### Controlling the lattice parameter b of InSe (C2/m) through the share of In replaced by Al

To determine the share of In replaced by Al at which InSe (C2/m) attains a lattice parameter b of 4.808 Å, within 0.030 Å, a series of rVV10 calculations was carried out in the unnamed code. Calculations are available only at 0, 25, 50 and 75 %, so the search is confined to these settings.

At 75 %, the initial run yields 5.364 Å. With the first run placed at one end of the range of settings and its result too high, the remaining candidates all lay on one side, and the following run, at 25 %, gave 4.878 Å. The previous step fell short of the target, so the setting was taken further, to 0 %, where the value is 4.715 Å. Between 0 % and 25 %, two adjacent settings among those available, the result passes through the target of 4.808 Å without either one falling within the tolerance. Of these, 25 % is closer, at 4.878 Å, and linear interpolation suggests the target would be met at about 14 %.